# Which of the crystals that contain rubidium has the volume per atom we want?

Among 11 crystals that contain rubidium, the aim is one with a volume per atom of 17.57 Å³, give or take 0.40 Å³. The volume per atom is calculated with PBE+U in VASP 6.6.1 for one candidate after another. Each candidate comes with a known mean atomic mass, shown in the following table.

| candidate | mean atomic mass (u) |
|---|---|
| Rb2KNi2O4 (Cmcm) | 43.5 |
| Cs2RbCo2F7 (Fmmm) | 50.2 |
| RbCoAs3O9 (P1) | 36.7 |
| Cs4Rb2Co2O5 (C2/m) | 69.3 |
| RbV3O6F (R-3) | 32.1 |
| RbEuBr3 (Cmcm) | 95.4 |
| Rb5FeNi2O6 (I-42d) | 49.8 |
| CsRb2VF7 (P4/mbm) | 44.3 |
| RbV2TlO6 (Pm) | 48.8 |
| Rb5CrFe2O6 (I-42d) | 49.1 |
| RbMnMo2O8 (C2/m) | 38.4 |

Among crystals that contain rubidium, a higher mean atomic mass has mostly gone together with a larger volume per atom in earlier results, and that pattern guides the search. A calculation for RbV2TlO6 opens the search and yields 16.48 Å³. Below the target, then. Next in line is Cs2RbCo2F7, chosen for its higher mean atomic mass of 50.2 u, and it gives 17.56 Å³. The search stops at Cs2RbCo2F7, whose value of 17.56 Å³ meets the target.